The aim was to find the share of Pt replaced by Au for which Pt (fcc) has a lattice parameter a of 4.01 Å, to a tolerance of 0.01 Å. Calculations were carried out with PBEsol in GPAW 26.7.0. Runs are available at 0, 25, 50, 75 and 100 % and at no other settings.

At 25 %, the initial run gave a value of 3.96 Å. With the value too low and only one run available, the direction was uncertain, so a second calculation was carried out at 0 %. It gave 3.92 Å. A linear estimate based on the last two runs places the target near 56 %. We therefore calculated at 50 %, the closest available setting, and obtained 4.01 Å. The result is within the tolerance, and no further runs were needed. In total the search took three runs.

The following table gathers every run mentioned in this section, arranged in the order in which each was made.

| share replaced (%) | a (Å) |
|---|---|
| 25 | 3.96 |
| 0 | 3.92 |
| 50 | 4.01 |